Candidates are 12 crystals of space group Fm-3m that contain oxygen. Want elastic constant C44 at 55.6 GPa, within 3.0 GPa. SevenNet-0 in SevenNet, one at a time.

Each candidate already has a calculated formation energy. The values are below.

```json
[
  {"candidate": "BaSrNb2O6", "formation energy (eV/atom)": -2.80},
  {"candidate": "BaSrHf2O6", "formation energy (eV/atom)": -3.41},
  {"candidate": "Ba6SnPbO2", "formation energy (eV/atom)": -1.45},
  {"candidate": "SrHfRu2O6", "formation energy (eV/atom)": -1.39},
  {"candidate": "Ca6ZrO8", "formation energy (eV/atom)": -3.07},
  {"candidate": "Ba2TaAlO6", "formation energy (eV/atom)": -3.03},
  {"candidate": "ScPb2SbO6", "formation energy (eV/atom)": -1.89},
  {"candidate": "HfTiPb2O6", "formation energy (eV/atom)": -2.45},
  {"candidate": "Ba2ZrTaO6", "formation energy (eV/atom)": -3.09},
  {"candidate": "Na2NbSbO6", "formation energy (eV/atom)": -2.00},
  {"candidate": "Ba2TiTaO6", "formation energy (eV/atom)": -3.07},
  {"candidate": "TiRuPb2O6", "formation energy (eV/atom)": -1.64}
]
```

Earlier results on crystals of space group Fm-3m that contain oxygen: as the formation energy rises, the elastic constant C44 mostly falls. A higher formation energy usually means a lower elastic constant C44. This guides which candidate to try.

First calculation, BaSrHf2O6: 87.0 GPa. Too high. Next comes BaSrNb2O6, whose formation energy is higher at -2.80 eV/atom. Its result is 57.5 GPa. So this crystal meets the target of 55.6 GPa. Search finished after two runs.